# Target minimum direct gap in crystals of space group C2/m

Goal: find one of 9 crystals of space group C2/m with a minimum direct gap of 3.962 eV, within 0.200 eV. Candidates are calculated one by one with HSE06@PBE in GPAW 26.7.0. The crystal structures were relaxed with PBEsol before these calculations. The table lists the mean atomic mass of each candidate. These values are already known.

| candidate | mean atomic mass (u) |
|---|---|
| HfSiGe2O8 | 40.0 |
| Si3CO8 | 18.7 |
| Li2TaNbO6 | 38.4 |
| Mg2ZnCdSe4 | 67.8 |
| HfMoO5 | 50.6 |
| Si3Ge2SnN8 | 32.9 |
| HfSiO4 | 45.1 |
| Be3CdF8 | 24.3 |
| Li2AlGaO4 | 21.8 |

Among crystals of space group C2/m, a higher mean atomic mass mostly goes with a smaller minimum direct gap. Earlier results show this, and the search uses it.

We start with HfSiO4. It gives 6.795 eV. This is too high. So a crystal with a higher mean atomic mass is next: Mg2ZnCdSe4, with 67.8 u. It gives 1.286 eV. Too low. We pick a candidate with a lower mean atomic mass, HfMoO5 (50.6 u). The result is 3.658 eV. No crystal was found. The mean atomic mass of the wanted crystal is expected to lie between 45.1 u and 50.6 u, given the results and the rule that guided the search. None of the remaining candidates falls there. The nearest value came from HfMoO5: 3.658 eV. The search used three runs in total.